Selection of crystals of three elements by band gap

Among 16 crystals of three elements, a crystal with a band gap of 3.259 eV within 0.100 eV is sought. The band gap is obtained for one candidate after another from PBE0 calculations in PySCF 2.15.1. Structural relaxation was carried out in advance with rev-vdW-DF2, not with the method used for the values reported here. Each candidate is listed below together with its known mean atomic mass.

```
candidate        mean atomic mass (u)
B4PN3 (P-6m2)                   14.53
WMoS4 (P-6m2)                   68.01
Ge3SnSe4 (Pm)                   81.56
B2SbN (P-6m2)                   39.35
SnPbI4 (P2/m)                  138.92
Sn2TeSe (Amm2)                 111.00
Mo2Te3Se (P3m1)                108.95
Al2PN (P-6m2)                   24.74
WMoTe4 (P-6m2)                 131.70
B2AsN (P-6m2)                   27.64
CdPbBr4 (P2/m)                 106.54
WMoSe4 (P-6m2)                  99.28
W2Te3S (P3m1)                  130.42
B2PN (P-6m2)                    16.65
CdPbI4 (P2/m)                  137.87
SiGe2C (P-6m2)                  46.34
```

For crystals of three elements, earlier results indicate that the band gap is mostly larger where the mean atomic mass is higher. This trend is used to select the next candidate. For SiGe2C, the first candidate, the calculated band gap is 0.000 eV. The result lies below the target, so SnPbI4 is taken next because of its higher mean atomic mass of 138.92 u. It gives 3.274 eV. This is the crystal that was sought, and the search ends.